TaS2 (R3m): finding the pressure that gives a chosen volume per atom

For TaS2 (R3m), the volume per atom depends on the pressure. Runs with rev-vdW-DF2 in VASP are used to find where it equals 18.885 Å³, within 0.040 Å³. The available runs are limited to 0, 0.5, 1 and 2 GPa.

The first run, at 0 GPa, gives 19.305 Å³. The current value is too high. Since pressure lowers the volume per atom, the setting should move accordingly. The next run uses 1 GPa. Its value is 18.883 Å³.

With this result the target is met within the tolerance. In total the search took two runs. By interpolation, a value of precisely 18.885 Å³ corresponds to about 0.995 GPa.